Picking one of the crystals that contain arsenic by its minimum direct gap

The aim is to find, among 11 crystals that contain arsenic, one with a minimum direct gap of 1.11 eV, to within 0.05 eV. Candidates are calculated one after another with r2SCAN, using VASP 6.6.1.

We already have the mean atomic mass for all candidates, as listed here.

| candidate | mean atomic mass (u) |
|---|---|
| In6As5P (P3m1) | 91 |
| Ga3InAsP3 (Amm2) | 61 |
| K4CdAs2 (R-3m) | 60 |
| Al4AsP3 (P-4m2) | 34 |
| In3AsP2 (I-4m2) | 80 |
| Al7Sb2As2P3 (R3m) | 48 |
| GaInAs2 (P3m1) | 84 |
| Al3As2N (Imm2) | 41 |
| ScNiAs (half-Heusler) | 60 |
| Al4SbAs2P (Pm) | 51 |
| GaInBAs3 (Imm2) | 70 |

For crystals that contain arsenic, earlier results suggest that mean atomic mass and minimum direct gap move in opposite directions: a higher mean atomic mass usually means a smaller minimum direct gap. This is how the candidates are chosen.

1. Candidate 1 is Al4SbAs2P. The calculation gives 1.04 eV.
2. The value falls short, so the next choice is Al7Sb2As2P3, with a lower mean atomic mass of 48 u. It comes out at 1.11 eV.

So this crystal meets the target 1.11 eV, and no further candidates need to be checked.